### Selecting among crystals of space group P4/mmm that contain bromine by their density

Our target is a density of 3.30 g/cm³, within 0.07 g/cm³, among 11 crystals of space group P4/mmm that contain bromine. Candidates are calculated one at a time with PBE in Quantum ESPRESSO. The mean atomic mass is already known for every candidate and is listed below.

```
candidate    mean atomic mass (u)
K5Br2N                         46
CsPbBr2Cl                     107
Cs6IBrO2                      104
SrLi4Se2Br2                    48
Ag2BrCl                        83
SrLi4Te2Br2                    59
Li2BrCl                        32
RbSrIBr2                       92
K2FeCuBr6                      68
Cs2BaPbBr6                    109
Cs4RbBr2F3                     83
```

For crystals of space group P4/mmm that contain bromine, earlier results indicate that the density is mostly higher where the mean atomic mass is higher. We rely on this when choosing candidates.

The first candidate is K5Br2N, with a density of 2.25 g/cm³. This is too low, so we turn to a crystal with a higher mean atomic mass: K2FeCuBr6, whose mean atomic mass is 68 u. It gives 3.91 g/cm³. The last two results, joined by a straight line, suggest a mean atomic mass of about 60 u. Among the remaining crystals, SrLi4Te2Br2 with 59 u is closest. Its result is 3.25 g/cm³. The result falls within the tolerance, so this is the crystal the search was after.